The task is to bring the volume per atom of NaCl (rock salt) to 21.96 Å³, within 0.20 Å³, by changing the share of Cl replaced by Br. Each run is a PBEsol calculation in VASP 6.6.1. We can only run the calculation at 0, 25, 50, 75 and 100 %. No other settings are available.

We begin with 100 % and obtain 25.87 Å³. The first run used the setting at one end of the range, and its result was too high. Only settings on one side remain. The next run uses 50 % and gives 23.96 Å³. We moved the right way but not far enough. At 25 % we get 22.94 Å³. We draw a straight line through the last two results. It meets the target near 1 %. We run at 0 %, the closest setting, and get 21.88 Å³. That is within the tolerance, so the search stops here.